Finding the biaxial strain in the (001) plane that sets the density of Ni3PtSi3Ge (Pm)

Goal: the biaxial strain in the (001) plane where Ni3PtSi3Ge (Pm)'s density comes to 8.08 g/cm³, within 0.01 g/cm³. Calculations are done with PBE in CP2K. The choice of setting is limited to -0.8, 0, +0.8 and +1.6 %.

Start at 0 %. The result is 8.14 g/cm³.

So far the value is too high. Since stretching a crystal usually lowers its density, we move to +0.8 %. The result is 8.08 g/cm³. This is within the tolerance of the target value. We stop here after two runs.